At which biaxial strain in the (10-10) plane does the mean nearest-neighbour distance of ZnHgSe2 (P3m1) come to 2.508 Å, within 0.002 Å? This is determined with r2SCAN in VASP. Calculations are available for -1.6, -0.8, 0, +0.8 and +1.6 % only.

At 0 %, the first run yields 2.514 Å. The result is too high, and stretching a crystal usually moves its atoms apart. The next setting is therefore -1.6 %, for which 2.497 Å is obtained.

A linear estimate from the last two runs places the target at about -0.56 %, so the nearest available setting, -0.8 %, is used. It gives 2.505 Å. The results for the neighbouring settings -0.8 % and 0 % bracket the target of 2.508 Å, and no setting in between is available. Neither is within the tolerance. -0.8 % is closest, with 2.505 Å. By linear interpolation the target corresponds to about -0.53 %.